Calculations with EAM in LAMMPS are used to find the pressure at which PtMo3 (Pm-3n) has a volume per atom of 15.73 Å³, within 0.05 Å³. Only the settings 0, 5, 10 and 20 GPa are available for runs.

A value of 16.04 Å³ results from the initial run at 0 GPa. Because pressure lowers the volume per atom, and the value so far is too high, the search was moved to 10 GPa. A value of 15.46 Å³ was found.

The last two runs, joined by a straight line, point to about 5.3 GPa. The nearest setting that can be used is 5 GPa, where 15.74 Å³ is found. The tolerance is met, and the search is concluded after three runs.

The runs described above are collected in the following table in chronological order.

<table>
<tr><th>pressure (GPa)</th><th>volume per atom (Å³)</th></tr>
<tr><td>0</td><td>16.04</td></tr>
<tr><td>10</td><td>15.46</td></tr>
<tr><td>5</td><td>15.74</td></tr>
</table>